Which of 8 films that contain phosphorus had a minimum direct gap of 0.36 eV, within 0.03 eV? To find out, we calculated the minimum direct gap of one candidate at a time, using PBEsol in GPAW. We began by looking up the mean nearest-neighbour distance of each candidate, which earlier calculations had already provided. These values are collected here.

\begin{tabular}{lrrr}
\hline
candidate & crystal structure & film & mean nearest-neighbour distance (Å) \\
\hline
AlIn3As2P2(010) & Cm & 10.4 Å & 2.47 \\
Al5AsP4(100) & Imm2 & 5.8 Å & 2.36 \\
CdGeP2(110) & I-42d & 8.1 Å & 2.36 \\
ZnPbPF(100) & P4/nmm & 5.9 Å & 2.38 \\
Al4SbAs2P(010) & Cm & 6.1 Å & 2.43 \\
ZnP2(001) & P4\_32\_12 & 18.4 Å & 2.23 \\
Al3As2P(100) & I-4m2 & 6.0 Å & 2.40 \\
In3SbP2(010) & Imm2 & 19.4 Å & 2.58 \\
\hline
\end{tabular}

We used a trend seen in earlier results for films that contain phosphorus: those with a larger mean nearest-neighbour distance mostly had a smaller minimum direct gap. This guided which candidate we picked.

We began with CdGeP2(110) and obtained a minimum direct gap of 1.01 eV. This was too high, so next we chose a crystal with a larger mean nearest-neighbour distance: AlIn3As2P2(010), whose mean nearest-neighbour distance is 2.47 Å. It gave 1.12 eV. With AlIn3As2P2(010) the value went the wrong way, even though the rule of thumb said otherwise. The mean nearest-neighbour distance was clearly not the only factor. We kept searching. We were above the target. Following the rule of thumb, we tried In3SbP2(010), whose mean nearest-neighbour distance of 2.58 Å is larger. The result was 0.34 eV. In3SbP2(010) met the target with 0.34 eV. This took three runs in total.